## Tuning the minimum optical phonon frequency of AlN (wurtzite) by varying the biaxial strain in the (0001) plane

To find the biaxial strain in the (0001) plane at which AlN (wurtzite) has a minimum optical phonon frequency of 234.6 cm⁻¹ (within 0.6 cm⁻¹), I ran PBEsol+D3(BJ) calculations in Quantum ESPRESSO. Runs are restricted to the following settings: -2.4, -1.6, -0.8 and 0 %.

The first run is at −2.4 % and gives 222.4 cm⁻¹.
The opening run was at the limit of the settings and gave too low a value. All other settings are therefore on the same side, and −0.8 % came next. It returned 230.6 cm⁻¹.
Linearly, the last two runs point to about −0.02 %. The nearest setting is 0 %, and the calculation there gives 234.3 cm⁻¹.
The value is acceptably close to 234.6 cm⁻¹, so no further runs are needed.